Target minimum direct gap within crystals of three elements

Among 12 crystals of three elements, one with a minimum direct gap of 1.59 eV within 0.10 eV is sought. HSE06 calculations in VASP, one candidate at a time. Structures were relaxed beforehand with PBEsol. Already known mean atomic mass per candidate:

```
candidate         structure  mean atomic mass (u)
InCuO2                 R-3m                  52.6
GeSnO4                 Cmmm                  42.6
KNbO3      cubic perovskite                  36.0
CuTe2I               P2_1/c                 111.4
K5AgTe3               P-62m                  76.2
Mg5ZnO6                Cmmm                  23.6
AlInP2                 P3m1                  50.9
Hf2SeN2                Immm                  92.8
Li3SbO4              I4/mmm                  25.8
ZrSnO3     cubic perovskite                  51.6
HfTi2O6                  C2                  41.1
HfTiO4               P2_1/m                  48.4
```

In earlier results for crystals of three elements, mean atomic masses and minimum direct gaps mostly move in opposite directions: a higher mean atomic mass usually means a smaller minimum direct gap. This guides the choice.

First candidate: Hf2SeN2, 2.94 eV.

The value is above the target, so the next candidate has a higher mean atomic mass. This is CuTe2I (111.4 u), which gives 1.64 eV.

Close enough to 1.59 eV, so this is the crystal sought.